Aim: find the thickness of a film with (10-10) faces at which CdTe (wurtzite) has a minimum direct gap of 3.064 eV, within 0.040 eV. The runs use PBE0@PBE in GPAW. The geometries used here come from an earlier relaxation with PBE. The set-up allows 4, 8.1, 12.1 and 16.1 Å only, so any answer has to come from one of these.

The first run, at 8.1 Å, gives 2.720 eV. The value is below the target. With only one point the direction is unknown, so we try 4 Å, which gives 3.090 eV. That is near enough to 3.064 eV. Search finished after two runs.